Films with (110) faces: selection of a crystal with a given electron affinity

Among 10 films with (110) faces, a crystal with an electron affinity of 1.34 eV ± 0.10 eV is sought. Candidates are calculated one after another using VASP at the PBEsol level. Values of band gap from earlier calculations are given for all candidates in the following table.

```
candidate,crystal structure,film,band gap (eV)
Mg2ZnCdO4(110),P4mm,6.6 Å,1.33
ZnCdTeS(110),–,"9 Å, S at the surface",1.06
HfC(110),zinc blende,10.6 Å,0.16
PdPtS2(110),Pmm2,15.1 Å,0.16
Si(110),Ia-3,"7.0 Å, H-capped",0.99
GaInP2(110),I-42d,8.0 Å,1.23
AlAs(110),zinc blende,10.1 Å,0.69
Li2SiO3(110),Cmc2_1,14.0 Å,4.39
RbI(110),CsCl type,9.2 Å,3.12
K2SiF6(110),Fm-3m,11.5 Å,6.97
```

In earlier results for films with (110) faces, the band gap and the electron affinity mostly move in opposite directions: a larger band gap goes with a smaller electron affinity. This trend is used in selecting the next candidate.

1. A first calculation for PdPtS2(110) gave an electron affinity of 5.30 eV.
2. As the last result is too high, K2SiF6(110), with a larger band gap (6.97 eV), was calculated next and gave 1.36 eV.

The value falls within the tolerance, so the search was stopped at this crystal.